For Zr2Hf2CN3 (R-3m), the biaxial strain in the (0001) plane giving a density of 9.95 g/cm³, with a tolerance of 0.03 g/cm³, was searched for. The calculations were carried out at the PET-OMat-S level using UPET. Calculations can be performed only at the following settings: -1.5, 0, +1.5 and +3 %.

Initially, -1.5 % was used, and 10.33 g/cm³ was obtained.
So far the result is too high. It is known that stretching a crystal usually lowers its density. Accordingly, 0 % is chosen as the next setting, and 10.14 g/cm³ is obtained.
Drawing a straight line through the last two points yields about +1.5 % for the target. The next run was therefore performed at +1.5 %, giving 9.95 g/cm³.
The tolerance is met, and the search is concluded with three runs in total.